The target is a minimum direct gap of 5.683 eV for LiBr (rock salt), within 0.010 eV, and the setting to find is the shear strain between [001] and [110]. The runs used r2SCAN in the unnamed code. The setup allows runs at 0, +1.8, +3.6 and +5.4 % and at no other settings.

Run one, at +3.6 %: 5.753 eV. Since the result is too high and a single run shows no direction, I ran +5.4 % next. It gives 5.686 eV. The result is within the tolerance. The search is finished after two runs.